At which strain along [1-100] under uniaxial stress does the mean nearest-neighbour distance of MnNiGe (P6_3/mmc) come to 2.417 Å, within 0.002 Å? To answer this, PBE calculations are run in VASP 6.6.1 at several settings. Calculations are possible at -3, -1.5, 0, +1.5 and +3 %. Settings in between these values are not covered.

At 0 %, the first calculation gives 2.449 Å.

The next setting follows from the fact that stretching a crystal usually moves its atoms apart. Since the value so far is too high, the run is made at -3 %, and the result is 2.418 Å.

That is close enough to the target of 2.417 Å, and the search stops after two runs.